# Pressure needed for a given volume per atom in Si3GeC2 (P3m1)

Question: at which pressure does the volume per atom of Si3GeC2 (P3m1) reach 13.236 Å³, within 0.030 Å³? Calculations with rev-vdW-DF2 in VASP 6.6.1 answer it. Only the settings 0, 1.5, 3 and 4.5 GPa are available for runs.

The search starts at 0 GPa, which gives 13.912 Å³. So far the value is too high, and pressure lowers the volume per atom. Hence the next run uses 1.5 GPa. Result: 13.678 Å³.

Drawing a straight line through the last two results puts the target near 4.3 GPa. The run at 4.5 GPa, the nearest setting, gives 13.241 Å³. The target 13.236 Å³ is met within the tolerance, and the search ends.